At which biaxial strain in the (001) plane would the mean nearest-neighbour distance of GaAgSeS (I2_12_12_1) come to 2.389 Å, within 0.001 Å? We answered this with r2SCAN runs in VASP 6.6.1. The search was limited to the settings for which runs were possible, namely -3, -2, -1 and 0 %.

The search began at -3 %, with a result of 2.374 Å.

Because stretching a crystal usually moves its atoms apart, and the value so far was too low, we moved to -2 %. It gave 2.379 Å.

From a straight line through the last two points, the target lay at about 0.0 %. The run at 0 %, the nearest setting, gave 2.389 Å.

The value was within the tolerance, which ended the search.

The table below lists all runs described above, in the order in which they were made.

```
strain (%)	mean nearest-neighbour distance (Å)
-3	2.374
-2	2.379
0	2.389
```